Calculations with PBE in the unnamed plane-wave code are used to find out at which biaxial strain in the (111) plane the density of Ni2AgSn (Heusler) equals 9.52 g/cm³, within 0.01 g/cm³. Only the following settings are available for runs: 0, +0.8, +1.6 and +2.4 %.

A first calculation at 0 % yields 9.62 g/cm³. Because stretching a crystal usually lowers its density, a result that is too high points toward +1.6 %. Running at +1.6 %, we obtain 9.42 g/cm³. The linear estimate from the last two runs is about +0.80 %. The nearest setting we can use is +0.8 %, and it yields 9.52 g/cm³. That is within the tolerance, and the search is complete.